## Which of the crystals of space group P4mm has the maximum zone-centre phonon frequency without LO shift we need

We are looking among 13 crystals of space group P4mm for one with a maximum zone-centre phonon frequency without LO shift of 641.13 cm⁻¹, to within 10.00 cm⁻¹. Each candidate is calculated separately with PET-OMat-S in UPET 0.3.1. From earlier calculations we already know the bulk modulus of every candidate. Here they are:

| candidate | bulk modulus (GPa) |
|---|---|
| CoPd3Si2Ge2 | 146 |
| NbW2Mo | 252 |
| Cr2Cu2AsP | 111 |
| Hf2TaWN2 | 195 |
| TaAlRhRu | 210 |
| Hf2CrWN2 | 256 |
| CoNiSiSn | 134 |
| Al3NiCuRu | 152 |
| Ni2Ir2SiGe | 215 |
| Au5Pd3 | 149 |
| Hf2WMoN4 | 289 |
| TaNbW2CN3 | 331 |
| MnCoNi3Pd3 | 153 |

Among crystals of space group P4mm, a higher bulk modulus mostly goes with a higher maximum zone-centre phonon frequency without LO shift, according to earlier results. This tells us where to look first.

We begin with MnCoNi3Pd3 and obtain 248.97 cm⁻¹. To bring the value up we choose a higher bulk modulus: TaNbW2CN3 has 331 GPa and gives 636.16 cm⁻¹. That is within the tolerance, so this is the crystal we were looking for.